## Si3Ge3N8 (P-6): biaxial strain in the (0001) plane required for a specified in-plane stress

Target: an in-plane stress of -8.349 GPa for Si3Ge3N8 (P-6), within 0.900 GPa. Setting varied: biaxial strain in the (0001) plane. Each run is calculated with SevenNet-l3i5 in SevenNet. Only the settings -2, -1, +1 and +2 % are supported for runs.

Starting at -1 %, the run returns -4.310 GPa.

The current value is too high. Since more stretching needs more tensile stress, the next run uses -2 %, which gives -8.778 GPa. With this result inside the tolerance, the workflow finishes after two runs.